The strain along [010] under uniaxial stress at which the volume per atom of Si2GeSnC2 (Cm) reaches 15.29 Å³, within 0.01 Å³, was determined by calculations with r2SCAN in VASP 6.6.1. The settings at which runs are possible are limited to 0, +0.5, +1 and +1.5 %.

A value of 15.19 Å³ was obtained from the first run, at 0 %. The run so far gave a value that is too low, and stretching a crystal usually gives it more volume. This points towards +1 %, which was run next and gave 15.29 Å³. This agrees with the target of 15.29 Å³ within the tolerance. In total, two runs were made.